### Search among crystals of space group C2/m that contain oxygen for a set electronic permittivity

This memo tracks a search over 11 crystals of space group C2/m that contain oxygen. Target electronic permittivity: 4.7, within 0.1. Runs use PBEsol in VASP, one crystal at a time.

Earlier calculations give the minimum direct gap of each candidate:

\begin{tabular}{lr}
\hline
candidate & minimum direct gap (eV) \\
\hline
TaAlO4 & 4.43 \\
Y2Ge2O7 & 4.03 \\
Ca2BiSbO6 & 2.74 \\
Li2AlGaO4 & 5.01 \\
CaZnO2 & 2.90 \\
ScInO3 & 2.94 \\
Li2CO3 & 4.63 \\
Sr2HfSnO6 & 4.18 \\
Sr4SnPbO8 & 2.15 \\
Sr4TiSnO8 & 3.30 \\
ScGa2Cu3O6 & 1.46 \\
\hline
\end{tabular}

Guide for the choice: among crystals of space group C2/m that contain oxygen, a larger minimum direct gap has mostly come with a lower electronic permittivity in earlier results. We start with ScGa2Cu3O6. Result: 6.1. Too high, so we look for a larger minimum direct gap. Sr4TiSnO8 has 3.30 eV. It gives 4.4. By a straight line through the last two results, the target lies near 2.98 eV in minimum direct gap. ScInO3 is closest at 2.94 eV. It gives 4.6. This is the crystal in question, and the search is done.